### Searching crystals that contain gallium for a target effective electron mass

Target: an effective electron mass of 0.08 mₑ, within 0.01 mₑ. The candidates are 14 crystals that contain gallium. Their effective electron mass is calculated one by one with PBE+D3(BJ) in SIESTA.

Earlier calculations give the minimum direct gap of each candidate. The table lists them.

```
candidate,structure,minimum direct gap (eV)
Ga3InSe4,P3m1,0.48
Ga4TeSe2S,P3m1,0.40
Ga3InO6,Cm,1.59
GaBP2,P-4m2,0.74
GaInSeS,R3m,0.59
Ga2TeSe,P-3m1,0.37
Ga4In4As3P5,Cm,0.53
Ga8As3P5,Pm,1.05
Ga4Te2SeS,P3m1,0.40
GaAlP2,P-4m2,1.72
Al2Ga2SbAs3,Cm,0.76
Ga2SeS,R3m,1.09
Al2Ga2InSb5,Imm2,0.36
AlGa2P2N,Imm2,0.47
```

Earlier results for crystals that contain gallium show a trend. Those with a larger minimum direct gap mostly have a larger effective electron mass. This guides the choice. The rule applies only to crystals that contain gallium.

First candidate: Ga3InO6. The calculation gives 0.20 mₑ. That is too high. The next candidate has a smaller minimum direct gap. It is Ga2SeS, with a minimum direct gap of 1.09 eV. It gives 0.14 mₑ. A straight line through the last two results puts the target at a minimum direct gap of about 0.59 eV. Of the remaining candidates, GaInSeS comes nearest, at 0.59 eV. It gives 0.12 mₑ. Too high. The next pick is Ga4TeSe2S, whose minimum direct gap is smaller, at 0.40 eV. The result is 0.10 mₑ. The result is above the target. So a crystal with a smaller minimum direct gap comes next: Al2Ga2InSb5, at 0.36 eV. It yields 0.03 mₑ. The value falls short. A larger minimum direct gap should help. Ga2TeSe has 0.37 eV and gives 0.07 mₑ. This is the crystal sought. The search is complete.